**Screening crystals of space group P4/mmm for a given Fermi velocity**

Calculations with HISS in the unnamed plane-wave code search 9 crystals of space group P4/mmm for a Fermi velocity of 6.58 ×10⁵ m/s, within 0.10 ×10⁵ m/s. One candidate is calculated at a time. The geometries come from an earlier relaxation with r2SCAN. The table below gives the known mean atomic mass of every candidate.

\begin{tabular}{lr}
\hline
candidate & mean atomic mass (u) \\
\hline
AlNiCu2 & 53 \\
Sc2PtIr & 119 \\
NiCu2Pt & 95 \\
Ti2TaBi & 121 \\
NbIr & 143 \\
MgTaPt2 & 149 \\
ZnNiCu2 & 63 \\
InNiCu2 & 75 \\
MgNbPt2 & 127 \\
\hline
\end{tabular}

The search was guided by earlier results for crystals of space group P4/mmm. In these, the Fermi velocity is mostly lower where the mean atomic mass is higher. The first calculation, for AlNiCu2, gives 9.01 ×10⁵ m/s. The result is above the target. So the next candidate has a higher mean atomic mass: NiCu2Pt, at 95 u. It gives 6.64 ×10⁵ m/s. This crystal is therefore the one sought.